I wanted to find out which of 9 potassium-doped crystals that contain oxygen had a change in volume per atom of 11.0 %, within 0.5 %. The candidates were calculated one at a time with r2SCAN in VASP 6.6.1. From earlier calculations, the distance to the site's neighbours of every candidate was already known. These values are listed below.

| candidate | crystal structure | defect | mean distance to neighbours (Å) |
|---|---|---|---|
| Sr2TiNbO6 | I4/m | K-doped, cell of 30 atoms | 2.84 |
| BaCu2O2 | I4_1/amd | K-doped, cell of 30 atoms | 2.91 |
| CsHSO4 | P2_1/c | K-doped, cell of 28 atoms | 3.18 |
| TiO2 | I4_1/amd | K-doped, cell of 30 atoms | 2.59 |
| LiO | P6_3/mmc | K-doped, cell of 32 atoms | 2.30 |
| BiFeO3 | R3c | K-doped, cell of 40 atoms | 2.70 |
| SrSiO3 | cubic perovskite | K-doped, cell of 40 atoms | 2.61 |
| Ba2ZrTaO6 | P4/mmm | K-doped, cell of 30 atoms | 2.96 |
| BaSrZrGeO6 | F-43m | K-doped, cell of 40 atoms | 2.85 |

Among potassium-doped crystals that contain oxygen, a larger distance to the site's neighbours had mostly come with a smaller change in volume per atom in earlier results, so this trend was followed when picking candidates.

The search began with K-doped BiFeO3. Its change in volume per atom came out as −1.2 %. Because the result was too low, the search turned to a smaller distance to the site's neighbours. K-doped LiO, with a distance to the site's neighbours of 2.30 Å, gave 11.5 %. This crystal was therefore the one sought, found after two runs.